We calculate the mean nearest-neighbour distance of 10 crystals that contain titanium one after the other with PBEsol in GPAW 26.7.0, until a value lies within 0.0300 Å of 2.7158 Å.

The mean atomic mass of each candidate is known in advance:

| candidate | structure | mean atomic mass (u) |
|---|---|---|
| ZrHfTi2O8 | P2 | 41.1 |
| Ti3V3Si2C4 | P3m1 | 33.4 |
| TiAl2Mo | Amm2 | 49.4 |
| Ti3Pb2S2 | R-3m | 88.9 |
| HfTi3 | P6_3/mmc | 80.5 |
| Ti3SnTe8 | P-4 | 106.9 |
| TiNi2PtSi8 | Cmmm | 48.8 |
| Sr3TiO5 | I4/mcm | 43.4 |
| Ti3VN4 | Pm-3m | 31.3 |
| TiNb3CN3 | P4/mmm | 47.6 |

Earlier results show a trend for crystals that contain titanium. Those whose mean atomic mass is higher mostly have a larger mean nearest-neighbour distance, and this guides the selection.

1. The first candidate is ZrHfTi2O8, with a mean nearest-neighbour distance of 1.9490 Å.
2. The result falls short of the target. Moving to a higher mean atomic mass, we take Ti3SnTe8 (106.9 u), which gives 2.7105 Å.

This value matches the target of 2.7158 Å within the tolerance, so the search ends with this crystal.